## Screening films with (11-20) faces for a target electron affinity

A search was undertaken among 14 films with (11-20) faces for an electron affinity of 3.87 eV, within 0.05 eV. Candidates are treated individually, with HSE06 in VASP. Before the present calculations, PBEsol had been used to relax the crystal structures. The candidates and their band gaps, as known from earlier calculations, are summarised below.

| candidate | crystal structure | film | band gap (eV) |
|---|---|---|---|
| Cd3TeSeS(11-20) | P3m1 | 8.7 Å | 2.28 |
| HgTe(11-20) | wurtzite | 4.6 Å | 2.32 |
| Li2SnN2(11-20) | P-3m1 | 4.9 Å | 1.49 |
| Zn2CdTe2Se(11-20) | P3m1 | 6.4 Å | 2.50 |
| SrCd2SbP(11-20) | – | 9 Å, P at the surface | 1.14 |
| In2AsP(11-20) | R3m | 4.2 Å | 2.30 |
| AlGaCu2O4(11-20) | P-3m1 | 7.3 Å | 2.37 |
| BN(11-20) | wurtzite | 6.4 Å | 5.03 |
| B2PN(11-20) | R3m | 5.8 Å | 2.03 |
| Al2BiAs(11-20) | R3m | 4.2 Å | 2.14 |
| Cd2PCl(11-20) | P3m1 | 8.6 Å | 1.70 |
| LiSbTe2(11-20) | R-3m | 8.5 Å | 1.06 |
| Al4AsP3(11-20) | R3m | 5.9 Å | 0.96 |
| Mg2ZnCdO4(11-20) | P3m1 | 8.3 Å | 3.06 |

The choice among the candidates draws on earlier results for films with (11-20) faces, in which those with a larger band gap mostly have a smaller electron affinity.

The first candidate is Al2BiAs(11-20), whose electron affinity comes out as 3.32 eV.

The last result is too low, so a crystal with a smaller band gap was taken next: SrCd2SbP(11-20), with a band gap of 1.14 eV. It gave 2.80 eV.

The outcome for SrCd2SbP(11-20) departs from the rule of thumb, as it moved away from the target. This shows that band gap alone does not decide the matter. The search goes on. Since the value falls short of the target, the next candidate was chosen with a smaller band gap. This is Al4AsP3(11-20), at 0.96 eV, and the result was 5.01 eV.

The last result is too high, so a crystal with a larger band gap was taken next: LiSbTe2(11-20), with a band gap of 1.06 eV. It gave 3.91 eV.

This crystal meets the requirement, and the search is accordingly closed.